We seek, among 12 germanium-doped crystals, a crystal whose substitution energy equals 1.98 eV to within 0.06 eV, calculating the substitution energy of each candidate in turn with the unnamed plane-wave code using PBE.

Previous calculations have established the change in volume per atom for each candidate, and the table that follows gathers these results.

| candidate | crystal structure | defect | change in volume (%) |
|---|---|---|---|
| HfNbAl6 | C2/m | Ge-doped, cell of 24 atoms | -0.3 |
| Ca3TiBi2C | P-6m2 | Ge-doped, cell of 28 atoms | -1.5 |
| CoNi3Si4 | R3 | Ge-doped, cell of 32 atoms | 0.9 |
| Al2In2AsP3 | Pmm2 | Ge-doped, cell of 32 atoms | 1.0 |
| AlGaInBSb4 | Cm | Ge-doped, cell of 32 atoms | 0.5 |
| AlGa2N3 | R3 | Ge-doped, cell of 48 atoms | 0.9 |
| Al2Ga2InSb5 | R3m | Ge-doped, cell of 40 atoms | -1.2 |
| BiPO5 | Cc | Ge-doped, cell of 42 atoms | -1.4 |
| SrPtAs | P6_3/mmc | Ge-doped, cell of 24 atoms | -0.1 |
| Al3As2P | Imm2 | Ge-doped, cell of 30 atoms | 0.4 |
| GaIn3N4 | Cm | Ge-doped, +1.2% biaxial strain in the (001) plane, cell of 32 atoms | 0.4 |
| Ga4SbAsP2 | Amm2 | Ge-doped, cell of 32 atoms | -0.1 |

For germanium-doped crystals, earlier results show that the change in volume per atom and the substitution energy mostly rise together, with a larger change in volume per atom usually coinciding with a higher substitution energy, and the search made use of this.

The search starts with Ge-doped Ga4SbAsP2, for which the calculation gives 0.88 eV. Too low a result leads next to Ge-doped Al2In2AsP3, whose change in volume per atom of 1.0 % is larger, and the calculation gives 1.95 eV. This crystal is therefore the one that was sought, and the search ended there.